The following question is considered: at which pressure is a minimum direct gap of 2.027 eV obtained for Sr2NbBiO6 (I4/m), within 0.007 eV? It is answered by calculations with PBEsol in VASP 6.6.1. The settings open to calculation are restricted to 0, 2.5, 5 and 7.5 GPa.

The search is begun at 7.5 GPa, where 1.980 eV is obtained. A value that is too low was obtained in the first run, which used the end point of the range of settings. The remaining settings all lie on one side of it, and 2.5 GPa is taken next. It gives 2.070 eV.

A straight line drawn through the last two points meets the target at about 4.9 GPa. The next run is carried out at the nearest available setting, 5 GPa, with the result 2.025 eV. This value lies within the tolerance of the target, so the search is concluded after three runs.

For reference, the runs are summarised below in the sequence in which they were made.

```
pressure (GPa)  minimum direct gap (eV)
7.5                               1.980
2.5                               2.070
5                                 2.025
```